Target: a density of 2.71 g/cm³ for Si3C (P-4m2), within 0.01 g/cm³. Setting varied: biaxial strain in the (001) plane. Method: LDA in GPAW. Values are available at 0, +1.2, +2.4 and +3.6 %. Other settings have no entries.

We start at +3.6 %. This gives 2.67 g/cm³. So far the result is too low. We know that stretching a crystal usually lowers its density. This points to +2.4 %, which gives 2.71 g/cm³. This matches the target of 2.71 g/cm³ within the tolerance. The search stops after two runs.